The task is to find which of 10 crystals of space group Pnma that contain oxygen has a minimum direct gap of 5.53 eV, within 0.20 eV. Single-candidate runs with HSE06@PBE in GPAW 26.7.0 are used. The calculations used structures previously relaxed with PBEsol. For all candidates the mean atomic mass is available in advance, as listed below.

```
candidate  mean atomic mass (u)
SrZrO3                    45.37
SrZnO2                    46.25
ZrGeO3                    42.37
ZnSO4                     26.91
In2O3                     55.53
Ba2SiO4                   52.39
Al2SiO5                   20.26
MgSnO3                    38.20
SnTeO4                    51.72
Li2HIO                    31.56
```

Among crystals of space group Pnma that contain oxygen, a higher mean atomic mass mostly goes with a smaller minimum direct gap, according to earlier results. The choice of the next candidate follows this trend.

ZrGeO3 is taken first. Result: 3.49 eV. The value is below the target. The next candidate, Li2HIO, has a lower mean atomic mass (31.56 u) and gives 5.49 eV. With a deviation from 5.53 eV inside the tolerance, this crystal is the one sought.